### Search over biaxial strain in the (001) plane for a target mean nearest-neighbour distance in MgZnCd2Se4 (I-4)

Goal: a mean nearest-neighbour distance of 2.5713 Å (within 0.0010 Å) for MgZnCd2Se4 (I-4), reached by changing the biaxial strain in the (001) plane. Calculations were done with PET-OMat-S in UPET. Calculations could be set up at -2.4, -1.2, 0, +1.2 and +2.4 % and at no other settings.

The first run, at 0 %, gave 2.5556 Å. Because stretching a crystal usually moves its atoms apart and the last result was too low, the next setting followed directly: +1.2 %. Its run gave 2.5632 Å.

From a linear estimate through the last two runs, the target lay at about +2.5 %. We ran the nearest available setting, +2.4 %, and got 2.5711 Å. It lay within the tolerance, and the search stopped there.

The following table lists the runs in the order in which they were done.

| strain (%) | mean nearest-neighbour distance (Å) |
|---|---|
| 0 | 2.5556 |
| 1.2 | 2.5632 |
| 2.4 | 2.5711 |